## Finding a crystal with a wanted mean nearest-neighbour distance among crystals of space group I4/mmm

Using MACE-MPA-0 in MACE, we will calculate the mean nearest-neighbour distance of 11 crystals of space group I4/mmm one by one until we find one at 2.7657 Å, allowing a deviation of 0.0300 Å.

To guide the choice, the table below gives the known mean atomic mass for every candidate.

```
candidate     mean atomic mass (u)
Ba2PdPbO4                       82
CuPdSn                          96
Mg2CuCl2O2                      31
Ba4ZnCu2HgO8                    67
Mg3Sn2As2O2                     55
BaMnBiP                        108
Ta8Au                          183
ZrRu2N3                         56
Ba2RuO4                         63
Ga2PdPt5                       153
YNi2Ge2                         70
```

Earlier results for crystals of space group I4/mmm show that those with a higher mean atomic mass mostly have a larger mean nearest-neighbour distance. We can use this to guide the choice.

The first candidate is ZrRu2N3, and its mean nearest-neighbour distance comes out as 2.0216 Å. This is too low, so a crystal with a higher mean atomic mass is taken next: Ta8Au, with 183 u. It gives 2.8538 Å. Using a straight line through the two latest results, the estimate is a mean atomic mass of about 170 u. Of the candidates left, Ga2PdPt5 (153 u) is closest, and its result is 2.7843 Å. That value is close enough to the target of 2.7657 Å, and this crystal is the one the search was after. It took three runs.